This search targets a maximum atomic spin moment of 2.481 μB (within 0.100 μB) among 15 crystals of space group Cm. I calculate candidates one by one with PBEsol in Quantum ESPRESSO 7.5.

The table gives the volume per atom of every candidate, as obtained in earlier calculations.

```
candidate	volume per atom (Å³)
Mn2ZnCdTe4	30.77
AlCo	11.72
Mn3InAuO8	11.01
FeCoNi4Pt3	12.17
NaTiV2O6	11.92
MnCdSe2	25.76
HfCrCN	10.19
TaNbCoO6	11.95
Cr5Te3S5	18.74
Co2Ni	10.38
VW2MoO10	12.76
TiMn2MoO7	13.03
MnHgTe2	31.92
Ti3VO8	11.70
Mn2MoSiO7	12.23
```

Earlier results for crystals of space group Cm show that those with a larger volume per atom mostly have a larger maximum atomic spin moment. I use this trend to guide the choice of the next candidate.

I start with Co2Ni, whose maximum atomic spin moment comes out as 1.740 μB. Too low. A crystal with a larger volume per atom comes next, namely TiMn2MoO7 at 13.03 Å³, which gives 3.818 μB. From a linear estimate based on the last two results, I expect the target near a volume per atom of 11.32 Å³. The nearest remaining candidate is Mn3InAuO8, at 11.01 Å³, which yields 2.441 μB. Mn3InAuO8 reaches the target with 2.441 μB, after three runs in total.